This search targets an in-plane stress of 4.304 GPa (within 1.000 GPa) for Hf2GeSnO8 (Cmmm), varying the biaxial strain in the (010) plane. All runs use r2SCAN in VASP. Runs can be performed at -1.5, -0.75, +0.75 and +1.5 %, but not at any intermediate setting.

A first run at -0.75 % gives -5.572 GPa. So far the value is too low. We know that more stretching needs more tensile stress, so the search continues with +1.5 % and obtains 8.556 GPa. A linear estimate from the last two results points to about +0.82 %, so we run at +0.75 % and obtain 4.230 GPa. The result falls within the tolerance, and no further runs are needed.